**Screening crystals that contain strontium by transverse speed of sound**

The search is for a crystal among 14 crystals that contain strontium whose transverse speed of sound is 4.029 km/s, within 0.080 km/s. Candidates are calculated one at a time with rigid-ion Morse in LAMMPS 22 Jul 2025.

Previous calculations provide the mean nearest-neighbour distance for all candidates.

```
candidate	structure	mean nearest-neighbour distance (Å)
BaSr3Sn4O12	Im-3m	2.2087
Sr2ZrTiO6	P4/mbm	2.1233
SrCaTi2O6	P4/mmm	2.0948
Sr2TiSnO6	Fm-3m	2.1378
SrCaZr2O6	P4/mmm	2.2388
SrO	NiAs type	2.5849
SrMgTi2O6	Fm-3m	2.0960
Sr3TiO5	I4/mcm	2.1442
BaSr5O6	P-62m	2.5719
Sr3ZrTi2O9	Cmmm	2.1223
SrSc2TiO6	Imm2	1.9993
Sr2SiGeO6	Pmma	2.0307
Sr4CaO5	I4/m	2.4765
SrSnO3	cubic perovskite	2.2025
```

For crystals that contain strontium, previous results indicate that the transverse speed of sound is mostly lower where the mean nearest-neighbour distance is larger. The search uses this to select candidates. SrSnO3 is taken first, with a result of 3.849 km/s. The value falls short of the target, so the search moves to a smaller mean nearest-neighbour distance, taking Sr2TiSnO6 (2.1378 Å). Its result is 4.037 km/s. With this result the search is complete after two runs, and this crystal is the one sought.